The aim is to find which of 9 crystals of space group P3m1 has a mean nearest-neighbour distance of 2.62 Å within 0.02 Å. Calculations with PBEsol in CP2K 2026.2 treat the candidates one after the other.

We list the known mean atomic mass of the candidates below.

```
candidate	mean atomic mass (u)
AlWN2	59.7
SiGe3Pb2	110.1
TiAl2W3C2	84.7
TaNbC	95.3
ZnCd3Se2S2	78.1
AlCoTeSe	73.1
ZrSiGe2	66.1
TiWC	81.2
ZrSi2C3	30.6
```

The choice follows a trend from earlier results: among crystals of space group P3m1, a higher mean atomic mass mostly comes with a larger mean nearest-neighbour distance. We start with ZrSi2C3 and obtain a mean nearest-neighbour distance of 1.94 Å. The result lies below the target, which points to TiAl2W3C2 with its higher mean atomic mass of 84.7 u. It yields 2.27 Å. To bring the value up, we move to SiGe3Pb2, which has a higher mean atomic mass (110.1 u). Its result is 2.61 Å. This crystal is therefore the one we look for, and the search ends.